# Searching crystals of space group C222 for a crystal with the density I need

Out of 11 crystals of space group C222, which one has a density of 5.2 g/cm³ within 0.2 g/cm³? Candidates are calculated one at a time with PBEsol in the unnamed code to answer this. Each candidate comes with a known mean atomic mass, listed here.

<table>
<tr><th>candidate</th><th>mean atomic mass (u)</th></tr>
<tr><td>ZrTi2VSi6Ge2</td><td>45.97</td></tr>
<tr><td>AuSn2Sb2</td><td>135.58</td></tr>
<tr><td>Zr3TiSi4Ge4</td><td>60.37</td></tr>
<tr><td>K4AuPd3Pb4</td><td>125.12</td></tr>
<tr><td>Ti3SnO8</td><td>32.53</td></tr>
<tr><td>HfTiGe2O8</td><td>41.63</td></tr>
<tr><td>HfSi2O6</td><td>36.74</td></tr>
<tr><td>Al2Ga4P3N3</td><td>38.98</td></tr>
<tr><td>TiNbSi3Ge</td><td>49.61</td></tr>
<tr><td>AlGa3In2As6</td><td>76.28</td></tr>
<tr><td>HfNb2Si6</td><td>59.20</td></tr>
</table>

In earlier results for crystals of space group C222, those with a higher mean atomic mass have mostly had a higher density as well, and this guides the choice here.

First up is Al2Ga4P3N3, with a result of 4.3 g/cm³. As the result lies below the target, the search continues with HfNb2Si6, where the mean atomic mass is higher at 59.20 u, and obtains 6.6 g/cm³. Following a linear estimate based on the last two results, a mean atomic mass near 46.89 u should hit the target. Among the candidates left, ZrTi2VSi6Ge2 (45.97 u) is nearest and gives 5.3 g/cm³. The result for ZrTi2VSi6Ge2 is 5.3 g/cm³, close enough to 5.2 g/cm³, so the search stops there after three runs.